Among 13 films with (111) faces that contain aluminium, one with a work function of 3.81 eV is wanted, to within 0.02 eV. The work function is obtained for each candidate in turn with PBEsol, using GPAW.

For each candidate, the mean nearest-neighbour distance is already known from previous calculations and is tabulated below.

```
candidate,crystal structure,film,mean nearest-neighbour distance (Å)
Al3Co(111),Cu3Au type,10.9 Å,2.56
Ti2Al3Rh3(111),–,"9 Å, Rh at the surface",2.56
MgScAl2(111),–,"8 Å, Al at the surface",3.00
Al3Rh(111),Cu3Au type,6.7 Å,2.66
Al(111),fcc,7.0 Å,2.83
Sc3Al(111),Cu3Au type,12.6 Å,3.03
AlAg(111),–,"10 Å, Al at the surface",2.79
Al6InAg(111),–,"9 Å, In at the surface",2.83
Li4Zn3Al(111),–,"14 Å, Al at the surface",2.59
Al2Ag3(111),–,"12 Å, Al at the surface",2.82
Al3Ag(111),–,"9 Å, Ag at the surface",2.82
Al2Pt(111),antifluorite,6.8 Å,2.50
LiAl3(111),Cu3Au type,6.9 Å,2.81
```

In earlier results for films with (111) faces that contain aluminium, a smaller work function was mostly found where the mean nearest-neighbour distance was larger. This relation, limited to films with (111) faces that contain aluminium, is used to select candidates.

1. For MgScAl2(111), the first candidate, the work function comes out at 3.97 eV.
2. The result is above the target, which points to a crystal with a larger mean nearest-neighbour distance. Sc3Al(111), whose mean nearest-neighbour distance is 3.03 Å, gives 3.81 eV.

The search therefore ends here, after two runs, with this crystal as the answer.